# Ga2TeSe (P-6m2): mean nearest-neighbour distance against share of Te replaced by S

Ga2TeSe (P-6m2): vary share of Te replaced by S until the mean nearest-neighbour distance is 2.466 Å (tolerance 0.005 Å). Calculated with PBE+D3(BJ) using GPAW 26.7.0. Runs are available only at 0, 33.3, 66.7, 83.3 and 100 %.

The first calculation, at 83.3 %, gives 2.429 Å. Value too low. Probe at 100 % to find the direction: 2.416 Å. A line through the last two results gives about 36 %. Nearest setting is 33.3 %, result 2.466 Å. This is within the tolerance around the target of 2.466 Å, so the search ends here after three runs.

Table of runs, in the sequence in which they were carried out:

\begin{tabular}{lr}
\hline
share replaced (\%) & mean nearest-neighbour distance (Å) \\
\hline
83.3 & 2.429 \\
100 & 2.416 \\
33.3 & 2.466 \\
\hline
\end{tabular}